# Finding the pressure that gives Mg2SiO4 (Pnma) a chosen density

At what pressure does the density of Mg2SiO4 (Pnma) reach 3.192 g/cm³, within 0.009 g/cm³? We answer this with calculations using PBE in VASP. Only the following settings are available for runs: 0, 2.5, 5 and 7.5 GPa.

A first calculation at 0 GPa yields 3.132 g/cm³.

At this stage the value is too low. Physics helps with the next step: pressure raises the density. We therefore choose 2.5 GPa, which gives 3.196 g/cm³. We have reached the target of 3.192 g/cm³ within the tolerance, which ends the search.